The goal is to find, among 9 crystals of space group I4_1md, one with a maximum zone-centre phonon frequency without LO shift of 560.4 cm⁻¹ ± 10.0 cm⁻¹. Each candidate is calculated with PBE in CP2K. The table lists the mean nearest-neighbour distance of each candidate, taken from earlier calculations.

```
candidate,mean nearest-neighbour distance (Å)
NbN,2.2253
TaP,2.5300
NbAs,2.6410
NbP,2.5499
TaAs,2.6226
MoP,2.4600
Y2TeS2,2.6868
B2TeS2,2.0161
WP,2.4648
```

The choice of candidate follows a trend seen in earlier results for crystals of space group I4_1md: a larger mean nearest-neighbour distance mostly comes with a lower maximum zone-centre phonon frequency without LO shift.

1. We start with MoP. Its maximum zone-centre phonon frequency without LO shift comes out as 433.9 cm⁻¹.
2. The result is below the target. We move to a smaller mean nearest-neighbour distance and try NbN (2.2253 Å), which gives 566.6 cm⁻¹.

With this result, the sought crystal is found and the search is complete.